# Determination of the thickness of a film with (001) faces at which MgZn2 (C2/c) attains a specified density of states near the Fermi level

Calculations with PBEsol in GPAW are carried out at several values of the thickness of a film with (001) faces until the density of states near the Fermi level of MgZn2 (C2/c) lies within 0.01 states/eV per atom of 0.31 states/eV per atom. The available runs are limited to the settings 4.8, 7.2, 9.7 and 12.1 Å.

A first run at 4.8 Å gives 0.44 states/eV per atom. At the extreme setting used first, the value was too high. This leaves only the settings on one side to be tried. The run at 7.2 Å gives 0.31 states/eV per atom. This falls within the tolerance of the target, so the search ends.